# The volume per atom of Al7As2P3N2 (Cm) as a function of pressure

For Al7As2P3N2 (Cm), the task is to locate the pressure that gives a volume per atom of 16.80 Å³, with a tolerance of 0.05 Å³. The runs are done with LDA in CP2K 2026.2. We cannot choose the setting freely, because runs are possible only at 0, 1.5, 3 and 6 GPa.

A first calculation at 0 GPa yields 17.05 Å³. Our current result is too high. We know from physics that pressure lowers the volume per atom. This points to 1.5 GPa as the next setting, and the calculation gives 16.80 Å³. This is within the tolerance of the target, so the search ends here.